For HfSi3Ge2N8 (C2) I look for the biaxial strain in the (001) plane at which the minimum direct gap comes to 2.382 eV, within 0.020 eV, using rSCAN calculations in VASP. These values rest on structures that had already been relaxed, using r2SCAN rather than the present method. Keep in mind that the only settings I am able to compute are -3, -2, -1 and 0 %.

At 0 % I obtain 2.591 eV. My first run used a setting at one end of the range, and the value came out too high. That leaves settings on one side only, so I try −2 % next, which gives 2.388 eV. The result lies within the tolerance of the target, so I am done after two runs.